This search finds the share of Sn replaced by Ge for which Si5Sn3 (Pm) reaches a volume per atom of 25.5 Å³, with a tolerance of 0.1 Å³. Runs use GFN1-xTB in tblite 0.8.0. Runs are possible only at 0, 33.3, 66.7 and 100 %.

Starting at 66.7 % gives 23.6 Å³. The first value was too low. A run at 100 %, made to find the direction, gives 22.9 Å³. The step moved away from the target, so 33.3 % is tried instead: 24.5 Å³. Right direction, too short a step. At 0 % the result is 25.5 Å³. The target is met within the tolerance, which ends the search.